# Search for a given change in volume per atom among cadmium-doped crystals

To find which of 9 cadmium-doped crystals came to a change in volume per atom of 2.4 %, within 0.1 %, candidates were calculated singly in UPET with PET-OMat-S.

Values of distance to the site's neighbours from earlier calculations were available for all candidates and are given below.

```
candidate  crystal structure                      defect  mean distance to neighbours (Å)
AlCuS2                 I-42d  Cd-doped, cell of 32 atoms                             2.53
ScGaIn2O6                 R3  Cd-doped, cell of 40 atoms                             2.30
AlN              zinc blende  Cd-doped, cell of 54 atoms                             2.18
CuCSN                 P6_3mc  Cd-doped, cell of 32 atoms                             2.15
Na3In2Ag               Fd-3m  Cd-doped, cell of 24 atoms                             3.05
CsBi2            cubic Laves  Cd-doped, cell of 24 atoms                             3.53
AlGa2PN2                  Cm  Cd-doped, cell of 24 atoms                             2.33
AlCu3                 P4/mmm  Cd-doped, cell of 32 atoms                             2.68
YScAlN3                 P3m1  Cd-doped, cell of 24 atoms                             2.42
```

For cadmium-doped crystals, earlier results indicated that the change in volume per atom was mostly smaller where the distance to the site's neighbours was larger. This rule guided the search.

For the first candidate, Cd-doped CuCSN, the result was 4.0 %. The result was too high, so a crystal with a larger distance to the site's neighbours was taken next: Cd-doped AlCu3, whose distance to the site's neighbours is 2.68 Å. It gave 1.6 %. A linear estimate from the last two results placed the target near a distance to the site's neighbours of 2.50 Å. The closest candidate left was Cd-doped AlCuS2, with 2.53 Å, which gave 2.4 %. The crystal therefore met the requirement, and the search stopped here.